**Search over biaxial strain in the (0001) plane for a prescribed strain normal to the plane of W4Se5S3 (P3m1)**

The aim here is to find the biaxial strain in the (0001) plane for which W4Se5S3 (P3m1) has a strain normal to the plane of -0.457 %, to within 0.080 %. Calculations were carried out with VASP 6.6.1 at the r2SCAN+D3(BJ) level. Runs are available at -2, -1, +1 and +2 % and at no other settings.

The first run, at +2 %, gives -0.794 %.

The current value is too low. As a crystal that is stretched in a plane usually gets thinner across it, the appropriate next setting is +1 %, and this yields -0.411 %.

With the target of -0.457 % now matched within the tolerance, the search ends after two runs.

Exactly -0.457 % would be expected near +1.12 %, as estimated by interpolation between the runs.